# Finding the share of Ga replaced by Al that gives Ga4AsP3 (Amm2) a chosen lattice parameter a

Here we want to know what share of Ga replaced by Al brings the lattice parameter a of Ga4AsP3 (Amm2) to 3.941 Å, within a tolerance of 0.001 Å. Each step is a calculation with PBE using GPAW 26.7.0. Before you choose, check which settings are available. The calculations exist only for 0, 25, 50, 75 and 100 %.

As a first run, we take 50 %. This gives 3.951 Å. This value is above the target, and one point alone does not show the direction to move. A second run at 25 % gives 3.954 Å.

The result got worse, which means the direction was wrong. A run at 100 %, on the other side, gives 3.936 Å. Using a straight line through the two latest results, the estimate is about 79 %. The closest setting we can use is 75 %, and it yields 3.941 Å. We are now within the tolerance, which ends the search after four runs.

The table below lists every run described above, in the order in which it was made.

```
share replaced (%)  a (Å)
50                  3.951
25                  3.954
100                 3.936
75                  3.941
```